# Matching a target lattice parameter a in ZrTi2VSi4 (Pmmm) through the pressure

Which pressure brings the lattice parameter a of ZrTi2VSi4 (Pmmm) to 3.617 Å, give or take 0.002 Å? The calculations below, done with PET-OMAD-S in UPET 0.3.1, settle it. Runs were only possible at 0, 3, 6 and 12 GPa, so the answer is limited to those points.

A first run at 0 GPa yields 3.622 Å. The value so far is too high. Since pressure usually shortens the lattice parameters, the next setting to try is 6 GPa, which gave 3.608 Å. Linearly, the last two runs point to about 2.1 GPa. I used 3 GPa, the nearest setting, and got 3.614 Å. The search ends without a match. Results for 0 GPa and 3 GPa bracket 3.617 Å, yet both miss the tolerance. Of the two, 3 GPa is closer (3.614 Å). A linear estimate puts the target at about 1.9 GPa.